This record addresses the following question: which of 12 sheets that contain manganese has a density of states near the Fermi level of 0.46 states/eV per atom, within 0.02 states/eV per atom? The density of states near the Fermi level is calculated for one candidate at a time with rev-vdW-DF2 in VASP. For reference, the mean nearest-neighbour distances of the candidates, taken from earlier calculations, are as follows.

```json
[
  {"candidate": "MnGe2Te4", "form": "single layer", "mean nearest-neighbour distance (Å)": 2.74},
  {"candidate": "Mn2As3P2Cl3", "form": "single layer", "mean nearest-neighbour distance (Å)": 2.40},
  {"candidate": "MnSeS", "form": "2 layers", "mean nearest-neighbour distance (Å)": 2.36},
  {"candidate": "MnInPCl", "form": "single layer", "mean nearest-neighbour distance (Å)": 2.54},
  {"candidate": "MnNiTe2", "form": "3 layers", "mean nearest-neighbour distance (Å)": 2.56},
  {"candidate": "TiMnSe3", "form": "single layer", "mean nearest-neighbour distance (Å)": 2.54},
  {"candidate": "MnPSe3", "form": "single layer", "mean nearest-neighbour distance (Å)": 2.32},
  {"candidate": "Mn2P2Te3S3", "form": "single layer", "mean nearest-neighbour distance (Å)": 2.32},
  {"candidate": "MnGe2Se4", "form": "single layer", "mean nearest-neighbour distance (Å)": 2.53},
  {"candidate": "MnFeCl4", "form": "single layer", "mean nearest-neighbour distance (Å)": 2.48},
  {"candidate": "MnOF", "form": "2 layers", "mean nearest-neighbour distance (Å)": 1.90},
  {"candidate": "TiMnS2Br2", "form": "2 layers", "mean nearest-neighbour distance (Å)": 2.46}
]
```

Among sheets that contain manganese, a larger mean nearest-neighbour distance has mostly gone with a higher density of states near the Fermi level in earlier results, and the search uses this as a guide.

1. For MnInPCl, the first crystal calculated, the density of states near the Fermi level is 0.60 states/eV per atom.
2. The value is above the target. Next comes a crystal with a smaller mean nearest-neighbour distance: MnSeS, at 2.36 Å. Its result is 0.46 states/eV per atom.

This crystal is the one that was sought, and the search ends here.